**A computational search of crystals that contain aluminium for a specified Young's modulus**

The Young's modulus is to be calculated, candidate by candidate, for 11 crystals that contain aluminium until one matches 46 GPa within 10 GPa. All runs use SevenNet-l3i5+D3(BJ) in SevenNet 0.13.0. Below, each candidate is given with its mean nearest-neighbour distance from prior calculations.

| candidate | mean nearest-neighbour distance (Å) |
|---|---|
| AlIn3As4 (P3m1) | 2.58 |
| Al4GaP5 (I-4) | 2.35 |
| Al5GaIn2Sb4As4 (P1) | 2.53 |
| Sc3AlInN5 (Cm) | 2.16 |
| Al4SbAs3 (P3m1) | 2.49 |
| AlInS3 (Cm) | 2.37 |
| Al3InO6 (R3) | 1.90 |
| Zn2Al2Se5 (P-3m1) | 2.44 |
| AlIn3P2O10 (P1) | 1.71 |
| AlInO3 (R32) | 1.98 |
| AlGa4As4P (Cm) | 2.41 |

Earlier results for crystals that contain aluminium show that a larger mean nearest-neighbour distance mostly goes with a lower Young's modulus, which guides the choice of candidates.

We start with Al4GaP5, which gives 108 GPa. To lower the result, the search moves to a larger mean nearest-neighbour distance with Al5GaIn2Sb4As4 (2.53 Å), which gives 38 GPa. No further candidates need to be examined, since this crystal meets the tolerance.